### Picking out one of the crystals of three elements by its maximum instantaneous d-shell moment

We are looking for a crystal among 13 crystals of three elements whose maximum instantaneous d-shell moment is 1.8 μB to within 0.1 μB. The maximum instantaneous d-shell moment is calculated for one candidate after another, using PBEsol+DMFT in w2dynamics 1.1.5 on the bands of Quantum ESPRESSO 7.5. Keep in mind that a different method, r2SCAN, was used to relax the crystal structures before these calculations were done. The calculations assume a paramagnet at 600 K. The table below lists the maximum lasting d-shell moment for each candidate, taken from earlier calculations.

```
candidate          max. lasting moment of a d shell (μB)
FeSnPb (Ima2)                                       2.07
CaNiGe (P4/nmm)                                     0.09
TiSiGe (F222)                                       0.06
LiCo2Si (Heusler)                                   0.10
Ti2SiGe (P2_1/c)                                    0.07
TaNbB2 (P4/mmm)                                     0.04
InAu2Pd (P4/mmm)                                    0.01
Cr3W2N5 (P-6m2)                                     1.73
MnPtO2 (R-3m)                                       3.89
ZrCo2Si2 (I4/mmm)                                   0.12
Co3Ni3Pd (R3m)                                      1.31
Ti4C3O (Cmmm)                                       0.07
VIrO4 (Cmmm)                                        1.69
```

For crystals of three elements, earlier results show that the maximum lasting d-shell moment and the maximum instantaneous d-shell moment mostly rise together, so that a larger maximum lasting d-shell moment goes with a larger maximum instantaneous d-shell moment. We used this trend to pick the next candidate.

1. The calculation for TaNbB2, the first candidate, gives 1.6 μB.
2. That is too low. The next candidate should have a larger maximum lasting d-shell moment, so we choose ZrCo2Si2, with 0.12 μB, and obtain 1.4 μB.
3. The result for ZrCo2Si2 moved away from the target, against the rule of thumb. So the maximum lasting d-shell moment is not all that counts, and we continue the search. We need to bring the value up, so the next crystal should have a larger maximum lasting d-shell moment. We pick Co3Ni3Pd (1.31 μB) and get 1.8 μB.

That matches the target of 1.8 μB, and so this crystal is the one sought. The search took three runs in total.